Among 14 crystals of three elements, the one with a mean nearest-neighbour distance of 3.3523 Å, within 0.0500 Å, is sought. The mean nearest-neighbour distance is calculated for one candidate at a time, with PBE in Quantum ESPRESSO. For each candidate, the mean atomic mass is known in advance. The values are as follows.

| candidate | structure | mean atomic mass (u) |
|---|---|---|
| Zr4Ni7Ge6 | Im-3m | 71.3 |
| Mg3Zn2O5 | I4/mmm | 28.4 |
| MgZnF4 | I4_1/amd | 27.6 |
| ZrHfO4 | I-4m2 | 55.6 |
| KNaCl2 | R-3m | 33.2 |
| TiFeAs | P-62m | 59.5 |
| Pb2TeSe | P4/mmm | 155.2 |
| Fe5CoRh4 | P4/m | 75.0 |
| SnPb2S3 | I4/mmm | 104.9 |
| SrCaO4 | I422 | 31.9 |
| YScN2 | I4_1/amd | 40.5 |
| Cs3Na2Cl5 | P4/mmm | 62.2 |
| YNbO4 | Cmmm | 41.0 |
| Ag5Pb2O6 | P-31m | 80.7 |

The choice is guided by earlier results for crystals of three elements. In these, a higher mean atomic mass mostly went with a larger mean nearest-neighbour distance.

The first choice is KNaCl2, with a result of 2.9662 Å. The result is too low. A higher mean atomic mass is therefore sought. Cs3Na2Cl5 is chosen (62.2 u), and it gives 3.3742 Å. With this crystal, the search is complete after two runs.